The aim is to find the pressure that brings the lattice parameter a of K2MgCrF6 (I4/mmm) to 5.63 Å, to within 0.01 Å. Each run is a calculation with PBE in VASP 6.6.1. Calculations are available only at 0, 2.5, 5 and 10 GPa.

The search begins at 0 GPa, which gives 5.68 Å.

So far the value is too high. It is known that pressure usually shortens the lattice parameters, and this points to 2.5 GPa as the next setting. The calculation there gives 5.63 Å. The target is reached within the tolerance, and the search finishes here.